Sought: the pressure that gives FeSi (P2_13) a minimum optical phonon frequency of 221.6 cm⁻¹, within 0.7 cm⁻¹. All runs were made with PET-OMat-S in UPET. No settings other than 0, 4, 8 and 12 GPa were considered in the calculations.

A first run is made at 0 GPa. It gives 207.9 cm⁻¹. A value that was too low was obtained in the first run, which used one of the two extreme settings. The remaining candidates all lay on one side, and 8 GPa was taken next. The result was 217.3 cm⁻¹. A linear estimate through the last two results gives about 11.7 GPa. The closest available setting, 12 GPa, is used next and yields 221.3 cm⁻¹. The deviation from the target is within the tolerance. The search was therefore closed.